## Setting the lattice parameter a of ZrTiSi2 (Pmmm): a search over pressure

Calculations with PET-OMat-S in UPET determine the pressure at which ZrTiSi2 (Pmmm) has a lattice parameter a of 3.662 Å, to within 0.005 Å. The available settings are limited to 0, 4, 8, 12 and 16 GPa.

Starting at 0 GPa, the calculation gives 3.755 Å. The value is too high. Since pressure usually shortens the lattice parameters, the next setting is 8 GPa, which gives 3.706 Å. From a straight line through the two latest results, the target is expected near 15.2 GPa. At 16 GPa, the nearest setting available, the result is 3.663 Å. The result lies within tolerance. Total: three runs.